**Picking one of the crystals that contain phosphorus by its band gap**

Take 13 crystals that contain phosphorus. We look for a band gap of 1.68 eV, with a tolerance of 0.06 eV. We calculate one crystal after another with G0W0@PBE in VASP 6.6.1. One point on the geometry. The structures come from an earlier relaxation with PBEsol. The mean atomic mass is available for all candidates. Here are the values:

```
candidate	mean atomic mass (u)
Al2AsP (Pmc2_1)	40
B3P2N (Imm2)	18
SrIn2P2 (P6_3/mmc)	76
AlGa3AsP3 (P3m1)	50
TiCdAsP (R3m)	67
KSrIn3P4 (P-43m)	66
In4AsP3 (Cm)	78
GaIn2P3 (P3m1)	65
B2PN (Cm)	17
Ga3As2P (P3m1)	65
Al4P3N (P-43m)	27
Al2In2SbAsP2 (Pm)	68
CaLiGaP2 (I-4m2)	36
```

Among crystals that contain phosphorus, earlier results link the two properties. A higher mean atomic mass mostly comes with a smaller band gap. That guides the next choice.

Take Al2In2SbAsP2 first. It gives 1.02 eV. The value is below the target. Next comes a crystal with a lower mean atomic mass: Al2AsP, at 40 u. Its result is 2.40 eV. Use the last two results for a linear estimate. It gives a mean atomic mass near 55 u. The best match left is AlGa3AsP3, at 50 u, which gives 1.70 eV. This meets 1.68 eV within the tolerance. So the search has found its crystal.